Screening crystals of space group P6/mmm by elastic constant C44

We calculate the elastic constant C44 of 10 crystals of space group P6/mmm one after another, with MACE-MPA-0 in MACE 0.3.16, until one lands within 2.0 GPa of 8.0 GPa. Each candidate already has a calculated formation energy. The values are these:

```
candidate  formation energy (eV/atom)
NbRh6Ge6                      −0.3871
TaCu2                          0.0374
LaYRu6B4                      −0.4292
CoNiSn2                       −0.1680
NbIr6Ge6                      −0.1112
BaLi5                          0.0203
NbCo6Ge6                      −0.2238
ThCu2                         −0.2066
HfB2                          −1.0272
BaPb5                         −0.2192
```

Earlier results on crystals of space group P6/mmm guide the selection. Where the formation energy is higher, the elastic constant C44 is mostly lower.

For NbIr6Ge6, the first candidate, the calculation gives 24.1 GPa.

That is too high, so the next candidate has a higher formation energy: BaLi5, at 0.0203 eV/atom. It gives 8.5 GPa.

The value falls within the tolerance, which makes this the crystal the search looks for.